Which of the films with (001) faces reaches the target electron affinity

Among 12 films with (001) faces, we look for an electron affinity of 2.9 eV, within 0.2 eV, and run WC in SIESTA 5.4.2 on one candidate at a time. Before these calculations, we relax the crystal structures with PBEsol. Each candidate already has a calculated band gap, shown in the table.

| candidate | crystal structure | film | band gap (eV) |
|---|---|---|---|
| SiGe2Br(001) | – | 10 Å, H-capped, Br at the surface | 0.671 |
| ZrO2(001) | – | 8 Å, O at the surface | 3.808 |
| SiGe2F(001) | – | 10 Å, H-capped, F at the surface | 0.637 |
| CsSrBr3(001) | Pnma | 16.2 Å | 4.408 |
| HfGeO4(001) | P2/c | 7.4 Å | 2.550 |
| MgTaNbO6(001) | P-42_1m | 9.2 Å | 1.786 |
| BaLa2HfO6(001) | P2_1/c | 13.1 Å | 3.249 |
| CaTe(001) | rock salt | 18.9 Å | 1.728 |
| SiGe2H(001) | – | 10 Å, H-capped, H at the surface | 0.929 |
| ZrHfO4(001) | P2_1 | 15.6 Å | 3.402 |
| SiGe2Cl(001) | – | 10 Å, H-capped, Cl at the surface | 0.717 |
| Zr3Se2O4(001) | – | 8 Å, Se at the surface | 0.767 |

Among films with (001) faces, a larger band gap mostly goes with a smaller electron affinity, according to earlier results. The search uses this to pick the next candidate.

We begin with SiGe2Cl(001), which gives 4.9 eV. The result exceeds the target. We therefore pick HfGeO4(001), whose band gap is larger at 2.550 eV, and obtain 3.0 eV. This crystal meets 2.9 eV, and the search concludes.